The target was a bulk modulus of 304.04 GPa, with a tolerance of 3.00 GPa, and the candidates were 9 crystals of space group Amm2 that contain nitrogen. Each run used PET-MAD-S 1.6 in UPET 0.3.1 and covered a single candidate.

The table below lists the volume per atom of each candidate, taken from earlier calculations.

```
candidate   volume per atom (Å³)
GaB3P2N2                   10.41
Nb6Si2CN3                  13.01
Ta2NbCN2                   11.63
Nb3V2CN4                   10.12
TiVWN3                      9.44
Nb6SiC2N3                  12.11
Ta2Nb3C2N3                 11.13
TaWMoN3                    10.33
Zr3HfCN3                   12.25
```

Earlier data on crystals of space group Amm2 that contain nitrogen showed a larger volume per atom mostly paired with a lower bulk modulus. The next candidate was chosen with this in mind.

The first candidate was Zr3HfCN3, whose bulk modulus came out as 216.17 GPa. The value lay below the target, so the search moved to a smaller volume per atom. For Nb3V2CN4, with 10.12 Å³, the calculation gave 266.05 GPa. The last value fell short of the target, so TiVWN3, with its smaller volume per atom of 9.44 Å³, was calculated next, giving 305.83 GPa. This crystal met the target within the tolerance, and the search ended after three runs.